Using VASP 6.6.1 with rev-vdW-DF2, we determine the biaxial strain in the (0001) plane at which the strain normal to the plane of WTeSe (P-6m2) comes to -0.505 %, allowing a tolerance of 0.050 %. Runs are limited to -1, -0.5, +0.5 and +1 %, and no intermediate settings are available.

A first calculation is made at -1 % and gives 0.470 %. So far the value is too high. It is known that a crystal that is stretched in a plane usually gets thinner across it. The search therefore moves to -0.5 %, which gives 0.237 %.

A linear estimate from the last two results places the target near +1.09 %. We therefore run at +1 %, the closest available setting, and obtain -0.474 %. With this, the target of -0.505 % is met within the tolerance, and the search stops here.

The runs described above are listed in the table below in the order in which they were carried out.

| strain (%) | normal strain (%) |
|---|---|
| -1 | 0.470 |
| -0.5 | 0.237 |
| 1 | -0.474 |